Selecting from films that contain phosphorus by ionisation energy

The question is which of 12 films that contain phosphorus comes within 0.04 eV of an ionisation energy of 5.30 eV. Calculations with HSE06@PBE in GPAW check one candidate at a time. The geometries are those relaxed beforehand with r2SCAN. The band gap of each candidate is known from earlier calculations and appears below.

| candidate | crystal structure | film | band gap (eV) |
|---|---|---|---|
| Ga5As3P2(100) | Imm2 | 5.9 Å | 0.930 |
| CaZn2P2(10-11) | P-3m1 | 9.2 Å | 1.820 |
| Al2Ga2AsP3(010) | Cm | 7.9 Å | 1.982 |
| BaCd2P2(11-20) | P-3m1 | 8.9 Å | 1.346 |
| GaIn2AsP2(010) | Imm2 | 12.3 Å | 1.512 |
| Al2AsP(110) | Pmn2_1 | 3.4 Å | 3.470 |
| In2AsP(11-20) | R3m | 4.2 Å | 2.307 |
| GaInP2(11-20) | R3m | 8.0 Å | 2.013 |
| Al2GaAs2P(11-20) | P3m1 | 4.0 Å | 2.689 |
| BiPO4(001) | Cmcm | 3.6 Å | 4.600 |
| AlIn2P3(010) | Cc | 3.5 Å | 2.918 |
| BP(10-10) | wurtzite | 16.5 Å | 1.201 |

Earlier results for films that contain phosphorus show a trend: the band gaps and ionisation energies mostly rise together. This trend steers the choice of the next candidate.

The candidate Al2Ga2AsP3(010) goes first and gives 5.89 eV. That is too high, so the next candidate has a smaller band gap: BaCd2P2(11-20), at 1.346 eV. It gives 4.21 eV. From a straight line through the last two points, the target falls at a band gap of about 1.759 eV. We take CaZn2P2(10-11) (1.820 eV), the nearest one left, and get 5.35 eV. The result exceeds the target. We move to a smaller band gap and pick GaIn2AsP2(010) (1.512 eV), which gives 5.33 eV. This crystal meets the target of 5.30 eV. The search ends after four runs.